At what thickness of a hydrogen-capped film with (111) faces does Ge (diamond) reach a minimum direct gap of 0.24 eV, to within 0.02 eV? To find out, we run PBE calculations in Quantum ESPRESSO at several settings. Only the following settings are available for runs: 6.6, 10, 13.3 and 16.6 Å.

The first run, at 10 Å, gives 0.32 eV. We are above the target, but one run does not give us a slope. At 16.6 Å, the next run gives 0.16 eV. We now know the target falls between 10 Å and 16.6 Å. At 13.3 Å, between the two, we get 0.24 eV. So 13.3 Å is the setting we were looking for, with a value of 0.24 eV, found in three runs.